# The volume per atom of CdHgPCl (Pmm2) as a function of biaxial strain in the (010) plane

The aim is to find, by calculation with PBE+D3(BJ) in CP2K 2026.2, the biaxial strain in the (010) plane for which the volume per atom of CdHgPCl (Pmm2) equals 29.25 Å³ within 0.10 Å³. Calculations are available at -2.4, -1.2, 0, +1.2 and +2.4 % and at no other settings.

Starting at 0 % gives a value of 28.11 Å³. The value so far is too low. Since stretching a crystal usually gives it more volume, the next setting is +2.4 %, which gives 29.19 Å³. With 29.19 Å³ at +2.4 %, the target of 29.25 Å³ is reached within the tolerance. The search took two runs.